Search among 8 crystals of the CdI2 type for a volume per atom of 18.1 Å³ (tolerance 0.3 Å³). Each candidate run separately, vdW-DF3-opt2 in Quantum ESPRESSO.

Candidates with their known mean atomic mass:

| candidate | mean atomic mass (u) |
|---|---|
| SiS2 | 30.74 |
| ZrS2 | 51.78 |
| SiO2 | 20.03 |
| ZrSe2 | 83.06 |
| SiSe2 | 62.01 |
| SnSe2 | 92.22 |
| HfTe2 | 144.56 |
| HfS2 | 80.87 |

Previous results for crystals of the CdI2 type: higher mean atomic mass, mostly larger volume per atom. Used to order the candidates. First candidate: SnSe2. Volume per atom: 26.1 Å³. Above target. The next candidate, SiS2, has a lower mean atomic mass of 30.74 u and returns 18.1 Å³. This crystal fits. No further candidates checked.